In this example we search for a value of the biaxial strain in the (11-20) plane. At that value, the density of LaNi5 (P6/mmm) should be 8.88 g/cm³, give or take 0.02 g/cm³. We use PBEsol in VASP 6.6.1 for every run. Only the following settings can be chosen for a run: -1.5, 0, +1.5 and +3 %.

The first run is at 0 %. It gives 8.76 g/cm³. The current value is too low. Here the physics helps, since stretching a crystal usually lowers its density. The next setting is therefore −1.5 %. It gives 8.89 g/cm³. We have hit the target within the tolerance. The search is over.